At which pressure does the density of RbCl (rock salt) reach 2.91 g/cm³, within 0.01 g/cm³? Calculations with PBE+D3(BJ) in CP2K answer this. We can run at 0, 0.5, 1 and 2 GPa. No other settings are possible.

The first run, at 0 GPa, gives 2.76 g/cm³.

So far the result is too low. Since pressure raises the density, the next run uses 1 GPa. The result is 2.91 g/cm³. This result meets the target. The search stops after two runs.